Using PBEsol in the unnamed code, we calculated the minimum direct gap for one candidate at a time in order to find which of 12 crystals that contain gallium reaches 1.73 eV within 0.10 eV.

Earlier calculations provide the formation energy of each candidate. These are collected in the following table.

```
candidate           formation energy (eV/atom)
Al2Ga2InN5 (Imm2)                      -0.7763
La2GaInO6 (R3)                         -2.5129
Ga2BP3 (Cmc2_1)                        -0.3339
Al2GaB2As5 (Imm2)                      -0.0839
LuAlGa2O6 (Cm)                         -2.5278
AlGaCu2Se4 (I-4)                       -0.5274
Ga3AsP2 (P3m1)                         -0.3691
Al2GaInBN5 (R3m)                       -0.6484
Ga3PO7 (R3m)                           -2.0636
Al2Ga4As3P3 (Pm)                       -0.3998
AlGa2In2P5 (I-4m2)                     -0.3439
Ga2BSbAs2 (P3m1)                       -0.0462
```

Earlier data for crystals that contain gallium suggest that the formation energy and the minimum direct gap vary in opposite directions: where the formation energy is higher, the minimum direct gap is mostly smaller. The choice of candidates followed this pattern.

1. The search started with Ga2BSbAs2, yielding 0.70 eV.
2. With the result below the target, the search moved to Al2Ga2InN5, whose formation energy is lower at -0.7763 eV/atom, and obtained 1.48 eV.
3. The result lies below the target. The next candidate, Ga3PO7, has a lower formation energy (-2.0636 eV/atom) and gave 3.39 eV.

The search was therefore concluded without a match. The results, taken together with the guiding rule, place the formation energy of the sought crystal between -2.0636 eV/atom and -0.7763 eV/atom, whereas no remaining candidate lies in that interval. Of the crystals examined, Al2Ga2InN5 came nearest, with 1.48 eV.